**Searching films that contain hafnium for a target ionisation energy**

Among 12 films that contain hafnium, we seek one with an ionisation energy of 7.353 eV, allowing a deviation of 0.100 eV. Each candidate is calculated separately with PBEsol, using GPAW 26.7.0. The following table lists the candidates together with their band gap, which earlier calculations had already provided.

```
candidate       crystal structure                     film  band gap (eV)
HfC(110)              zinc blende                    7.1 Å          0.338
Hf2TiO6(010)                    –   8 Å, Ti at the surface          2.323
ZrHfC2(10-10)                R-3m                    3.8 Å          0.376
RbHfAgTe3(010)             P2_1/m                   12.5 Å          0.951
HfSnS4(100)                  P2_1                    6.2 Å          1.482
HfWN2O2(010)                   Pc                    5.0 Å          2.350
Y2HfSiO7(010)                  Cm                    4.6 Å          3.281
Hf2SeO3(100)                    –  10 Å, Se at the surface          0.728
Sr2HfSnO6(100)               I4/m                    5.7 Å          2.963
BaHfTe3(100)                 Pnma                    8.0 Å          0.924
Hf4P4C(100)                I4/mmm                    4.5 Å          0.602
HfSnO4(010)                  Cmmm                   13.7 Å          1.782
```

The choice of candidates followed a trend seen in earlier results for films that contain hafnium, where a larger band gap mostly comes with a higher ionisation energy.

For HfSnS4(100), the first crystal tried, the result is 6.641 eV.

The result is too low. A crystal with a larger band gap is chosen next, namely HfSnO4(010), with 1.782 eV, and the calculation gives 7.360 eV.

This crystal is the one that was looked for, and the search stopped here.